We search among 9 sheets that contain tellurium for one with an effective electron mass of 0.086 mₑ within 0.007 mₑ, computing one candidate at a time with PBE+D3(BJ) in the unnamed code. The following table gives the minimum direct gap of the candidates, as obtained in earlier calculations.

```
candidate             form  minimum direct gap (eV)
In2TeSe           2 layers                    0.875
As2Te3            2 layers                    0.595
GaInTe2           3 layers                    0.691
ScSbTe3           2 layers                    0.734
Bi2Sb2Te5Se       3 layers                    0.319
InBi2SbTe4S2      3 layers                    0.554
GaInTeSe          3 layers                    0.731
BiSbTe3           2 layers                    0.498
Ga2TeSe       single layer                    1.251
```

For sheets that contain tellurium, earlier results link a larger minimum direct gap with a larger effective electron mass in most cases. The next choice relies on this.

We start with GaInTeSe. The calculation gives 0.154 mₑ.

The result lies above the target. We move to a smaller minimum direct gap and choose BiSbTe3 (0.498 eV), which yields 0.087 mₑ.

The result lies within the tolerance. We take this crystal as the answer and end the search.